# Pressure required for a target lattice parameter a in Y2GaInSe6 (P-6m2)

At which pressure does the lattice parameter a of Y2GaInSe6 (P-6m2) come to 4.277 Å, to within 0.005 Å? Calculations with LDA in CP2K 2026.2 are used to find out. Only the settings 0, 2, 4 and 6 GPa can be run.

At 2 GPa, the calculated value is 4.338 Å. Given that the present value is too high and that pressure usually shortens the lattice parameters, the appropriate next setting is 4 GPa. It gives 4.305 Å. A linear estimate from the last two points puts the target near 5.7 GPa. The run at 6 GPa, the closest available setting, gives 4.274 Å. The result is within the tolerance, so no further runs are needed. Total: three runs.